Among 9 crystals that contain titanium, I looked for one with a formation energy of -1.03 eV/atom (within 0.09 eV/atom), calculating the candidates one after another with rVV10 in the unnamed plane-wave code.

Earlier calculations already give the volume per atom for every candidate, as listed here:

```json
[
  {"candidate": "ZrTiSe3S3 (Pm)", "volume per atom (Å³)": 21.900},
  {"candidate": "TiWTe2S2 (P3m1)", "volume per atom (Å³)": 23.012},
  {"candidate": "TiCoCl6 (R3)", "volume per atom (Å³)": 22.824},
  {"candidate": "TiGeSe4 (P2/m)", "volume per atom (Å³)": 23.478},
  {"candidate": "Ba3ZrTi2O9 (Cmm2)", "volume per atom (Å³)": 14.007},
  {"candidate": "MgTiGe2O5 (P3m1)", "volume per atom (Å³)": 14.357},
  {"candidate": "Sr2TiSnO6 (P4/mmm)", "volume per atom (Å³)": 13.118},
  {"candidate": "TiSnPb2S6 (Fm-3m)", "volume per atom (Å³)": 23.757},
  {"candidate": "Ti2MnSe2S4 (P3m1)", "volume per atom (Å³)": 20.087}
]
```

In earlier results for crystals that contain titanium, those with a larger volume per atom have mostly had a higher formation energy as well, and this guides the choice here. For the first candidate, Sr2TiSnO6, the calculated formation energy is -2.86 eV/atom. That is too low, so the next candidate should have a volume per atom that is larger: ZrTiSe3S3, with 21.900 Å³. It gives -1.07 eV/atom. This crystal fits the requirement, so no further candidates need to be checked.